I want the pressure that brings the Poisson's ratio of C (P6_3/mmc) to 0.228, within 0.001, and I find it through rev-vdW-DF2 calculations in Quantum ESPRESSO. The workflow only runs at a fixed set of settings, so I can choose among 0, 2, 4 and 8 GPa and no other values.

Starting at 0 GPa, I get 0.204. Run one was made at the extreme setting and fell short of the target. With the remaining settings all on one side, 2 GPa came next. Its result was 0.212. The direction was right, but the step fell short, so the next run is at 4 GPa. It yields 0.218. A linear estimate from the last two runs puts the target near 7.3 GPa, so I run at 8 GPa, the closest setting available. It gives 0.227. With that, the target is met and no further runs are needed.